We search for the share of Ni replaced by Cu at which the density of states near the Fermi level of SrNi2As2 (I4/mmm) equals 0.65 states/eV per atom within 0.01 states/eV per atom, using PBE in Quantum ESPRESSO. Runs can only be done at 0, 25, 50, 75 and 100 %. Nothing in between is available.

We start at 75 % and obtain 0.42 states/eV per atom. The value is below the target. To find the direction, a second run is made at 50 %, giving 0.47 states/eV per atom. The target is still ahead in the same direction. At 0 %, the result is 0.65 states/eV per atom. This meets the tolerance, which ends the search after three runs.